The aim is to find the biaxial strain in the (001) plane at which the maximum atomic spin moment of VBiTe4 (P2/m) reaches 1.052 μB, within 0.005 μB, using PBEsol calculations in VASP 6.6.1. At present, the calculations can be carried out at -3.6, -2.4, -1.2 and 0 % only.

At 0 %, the first result is 1.087 μB. Starting from an end setting gave a result that is too high. The search therefore proceeds in the one direction left open, to -1.2 %, where the result is 1.052 μB. This lies within the tolerance, so the search ends here.